## Films with (0001) faces with a chosen maximum atomic spin moment

This entry searches 10 films with (0001) faces for one with a maximum atomic spin moment of 1.62 μB, within 0.08 μB. Each candidate is calculated in turn with LDA in FLEUR. Before these calculations, all structures had been relaxed with PBE. Here are the candidates together with their density of states near the Fermi level, as found in earlier calculations.

```
candidate,crystal structure,film,DOS within 0.2 eV of the Fermi level (states/eV per atom)
GaRu3(0001),P6_3/mmc,8.7 Å,1.42
Mg2MnAu(0001),–,"8 Å, Mn at the surface",0.53
FeCo2(0001),CdI2 type,18.5 Å,1.42
Ni(0001),hcp,8.2 Å,2.11
Mn3Sn(0001),P6_3/mmc,8.6 Å,1.39
Co2Cu(0001),–,"12 Å, Cu at the surface",0.82
Co2Ir(0001),–,"12 Å, Ir at the surface",1.17
Co2Rh(0001),–,"12 Å, Rh at the surface",1.23
Co2Ru(0001),CdI2 type,12.5 Å,1.69
Co(0001),–,"12 Å, Co at the surface",0.93
```

In earlier results for films with (0001) faces, the ones with a higher density of states near the Fermi level mostly had a smaller maximum atomic spin moment. This serves as a guide for the search.

The search starts with Ni(0001), which gives 0.67 μB. That is below the target. Next comes Co2Ru(0001), with a lower density of states near the Fermi level of 1.69 states/eV per atom, and it gives 1.45 μB. That is too low, so the next candidate has a lower density of states near the Fermi level: GaRu3(0001), with 1.42 states/eV per atom. It gives 0.00 μB. This does not follow the rule of thumb: GaRu3(0001) moves away from the target. Other factors besides the density of states near the Fermi level play a part, so more candidates are tried. To bring the value up, a crystal with a lower density of states near the Fermi level is needed. Co2Cu(0001), with a density of states near the Fermi level of 0.82 states/eV per atom, gives 1.62 μB. That matches 1.62 μB within the tolerance, so this crystal is the one sought, found after four runs.